This section determines the biaxial strain in the (110) plane for which GaBP2 (P-4m2) attains a volume per atom of 15.68 Å³, to within 0.03 Å³, using PBEsol calculations in VASP. It should be kept in mind that the runs are restricted to the settings -1.2, 0, +1.2 and +2.4 %.

At 0 %, the first run gives a value of 15.47 Å³. Stretching a crystal usually gives it more volume, as is known from physics. With the current value too low, this fixes the side on which the next setting lies, and +2.4 % was therefore run. Its result was 15.91 Å³.

The last two runs define a straight line that crosses the target at about +1.1 %. Of the available settings, +1.2 % is closest, and it yields 15.69 Å³. This result lies close enough to the target, so no further runs are needed.